# Which biaxial strain in the (001) plane yields the wanted minimum direct gap for Li2BeSiO4 (C222_1)

Task: find the biaxial strain in the (001) plane at which the minimum direct gap of Li2BeSiO4 (C222_1) reaches 6.174 eV, within 0.008 eV. Calculations with vdW-DF in SIESTA answer this. These calculations used structures already relaxed with PBEsol. At -1.5, -1, -0.5 and 0 % a run is possible, and at no other setting.

A first calculation at 0 % returns 6.074 eV. Already at an end of the range, the first run gave a value that is too low. That leaves settings on one side only. Next is −1 %, which gives 6.158 eV. The change helped but did not suffice. At −1.5 %, further along, the value is 6.198 eV. No setting hits the target. −1.5 % and −1 % are neighbours, and 6.174 eV lies between their results, but neither result is within the tolerance. Closest is −1 %, with 6.158 eV. A straight line between the two reaches 6.174 eV at about −1.20 %.